Finding the right share of In replaced by Ga for the volume per atom of InAs (wurtzite)

The question was at which share of In replaced by Ga the volume per atom of InAs (wurtzite) reaches 25.279 Å³, to within 0.300 Å³. I've tried to answer it with PBEsol calculations in VASP. I should mention that I'm limited to 0, 25, 50, 75 and 100 %, and runs at any other setting aren't possible.

The first run, at 100 %, gave 22.669 Å³.

The opening run took the setting at one limit of the range and fell short. Every remaining candidate therefore lay on one side, and 50 % came next, giving 25.455 Å³. That falls within the tolerance, so no further runs were needed.